**Pressure and the lattice thermal conductivity at 300 K of CaTe (rock salt)**

The aim was to find the pressure at which the lattice thermal conductivity at 300 K of CaTe (rock salt) reached 16 W/(m K), within 1 W/(m K). Each run was a PET-MAD-S 1.6 calculation in UPET. No runs were possible at settings other than 0, 2, 4, 6 and 8 GPa.

The starting point was 0 GPa, where the value came out as 9 W/(m K).

The value from the first run, made at the edge of the available settings, was too low. This left settings on one side only. 2 GPa came next and gave 12 W/(m K).

A linear estimate from the last two runs put the target at about 4.7 GPa, so the next run was at 4 GPa, the closest setting available. It gave 16 W/(m K).

This met the target within the tolerance. In all, three runs were made.